Strain along [0001] under uniaxial stress as a means to set the mean nearest-neighbour distance of GeSn2Pb (P3m1)

At which strain along [0001] under uniaxial stress does the mean nearest-neighbour distance of GeSn2Pb (P3m1) come to 2.7426 Å, within 0.0009 Å? This is answered with SCAN in VASP. The available runs are limited to -3, -2, -1 and 0 %.

The first run, at 0 %, gives 2.7600 Å. The next run uses -1 % and gives 2.7557 Å. This choice follows from the last result, which was too high, and from the fact that stretching a crystal usually moves its atoms apart. The direction was right, but the step was too small. A run further on, at -2 %, gives 2.7489 Å. A straight line through the last two points crosses the target at about -2.9 %. The run at -3 %, the nearest setting, gives 2.7421 Å. This result, 2.7421 Å at -3 %, meets the target of 2.7426 Å. The search needed four runs.